**Selection of a crystal by band gap from crystals that contain zinc**

This search runs through 17 crystals that contain zinc one at a time, calculating the band gap with r2SCANh in VASP, until one gives 2.37 eV within 0.20 eV. Before these calculations, all structures had been relaxed with PBE. Candidates, with their mean atomic mass as already known:

```
candidate   structure  mean atomic mass (u)
Ti2ZnGeO6          R3                    33
Zn4SeS3          Amm2                    55
ZnHgTeSe         P3m1                   118
MgZnAl4O8       F-43m                    23
MgZnH3F            Cm                    19
ZnSnSb2         I-42d                   107
ZnGeO3           Ibam                    37
MgZn2Se2S       P-3m1                    58
ZnCd3SeS3        Amm2                    72
MgZnF4        P-42_1m                    28
ZnCdTe2         P-4m2                   108
Zn2Cd2SeS3       Amm2                    66
Mg2Zn2H5F3         Cm                    20
ZnAl2O4        spinel                    26
Zn2HgSn3P6      P-4m2                    73
ZnSnAs2         I-42d                    83
ZnSnO3            R32                    46
```

The search is guided by earlier results for crystals that contain zinc, in which a higher mean atomic mass mostly came with a smaller band gap. For ZnSnSb2, the first candidate, the band gap is 0.40 eV. This is too low, so the next candidate has a lower mean atomic mass: Zn2HgSn3P6, with 73 u. It gives 0.81 eV. The value is too low. The candidate ZnSnO3 has a lower mean atomic mass, 46 u, and its result is 2.40 eV. With this result inside the tolerance, the crystal is identified and the search is complete after three runs.